This section finds, by Buckingham calculations in LAMMPS, the biaxial strain in the (001) plane at which the mean nearest-neighbour distance of TiO2 (rutile) comes within 0.0030 Å of 1.9591 Å. Calculations are available only at -3, -1.5, 0, +1.5 and +3 %.

An initial calculation at 0 % gives 1.9271 Å. The result is too low. The next setting, +1.5 %, was taken on the side indicated by the fact that stretching a crystal usually moves its atoms apart. It gave 1.9543 Å. Right direction, insufficient step. Continuing to +3 % gives 1.9606 Å. This meets the target: at +3 %, the value is 1.9606 Å. The search took three runs.

The table below gives every run in chronological order.

<table>
<tr><th>strain (%)</th><th>mean nearest-neighbour distance (Å)</th></tr>
<tr><td>0</td><td>1.9271</td></tr>
<tr><td>1.5</td><td>1.9543</td></tr>
<tr><td>3</td><td>1.9606</td></tr>
</table>